The question was which of 8 films that contain aluminium would reach a surface energy of 0.99 J/m², to within 0.03 J/m². To answer it, the surface energy was calculated for one candidate after another with EAM, using LAMMPS.

Before the search, the mean nearest-neighbour distance of each candidate was collected from earlier calculations:

| candidate | crystal structure | film | mean nearest-neighbour distance (Å) |
|---|---|---|---|
| Al3Pt2(0001) | P-3m1 | 10.5 Å | 2.5752 |
| Al3Ni2(11-20) | P-3m1 | 6.0 Å | 2.4201 |
| TaAl2Ni(100) | I-4m2 | 7.6 Å | 2.6723 |
| AlNi(10-10) | R-3m | 3.9 Å | 2.4453 |
| Al3Co(11-20) | R-3m | 7.0 Å | 2.4984 |
| TiAl2CoPt2(010) | Amm2 | 7.8 Å | 2.6465 |
| AlAg(001) | I4_1/amd | 6.3 Å | 2.8104 |
| AlCu5(001) | P2/m | 19.0 Å | 2.5476 |

Earlier results for films that contain aluminium showed that those with a larger mean nearest-neighbour distance mostly had a lower surface energy, and this was used to guide the choice of candidates.

The first candidate was AlNi(10-10), with a calculated surface energy of 1.85 J/m². This was too high, so a crystal with a larger mean nearest-neighbour distance was chosen next: AlAg(001), whose mean nearest-neighbour distance was 2.8104 Å. It gave 0.99 J/m². The result for AlAg(001) was 0.99 J/m², which met the target of 0.99 J/m². The search took two runs.